How the strain along [11-20] under uniaxial stress can be chosen to give Pd3Pb2S2 (R-3m) a set transverse strain

We now ask at which strain along [11-20] under uniaxial stress the transverse strain of Pd3Pb2S2 (R-3m) reaches −0.37 %, to within 0.07 %, and we answer this with calculations using PBEsol in VASP. In answering this, we are restricted to the settings at which a run can be made, namely -2, -1, +1 and +2 %.

The search opens with a run at −1 %, which gives 0.35 %. To correct a value that is too high, we use the fact that a crystal that is stretched in one direction usually shrinks across it. It points to +1 % as the next setting, for which we find −0.35 %. Since this is within the tolerance of the target, the search ends at this point.